At which strain along [001] under uniaxial stress does the density of Al5Ni2CuRu2 (P2/m) reach 6.882 g/cm³, within 0.006 g/cm³? This question is answered by calculations with PBEsol in Quantum ESPRESSO. Each run must use one of the following settings: -2.4, -1.2, 0, +1.2 and +2.4 %.

At 0 %, the calculation yields 6.856 g/cm³. The value obtained so far is too low. Since stretching a crystal usually lowers its density, the next run uses −2.4 %, which gives 6.907 g/cm³.

The last two runs suggest, by a linear estimate, a setting of about −1.2 %. The closest one available is −1.2 %, and it yields 6.882 g/cm³. With this value the target of 6.882 g/cm³ is met within the tolerance, and the search is finished.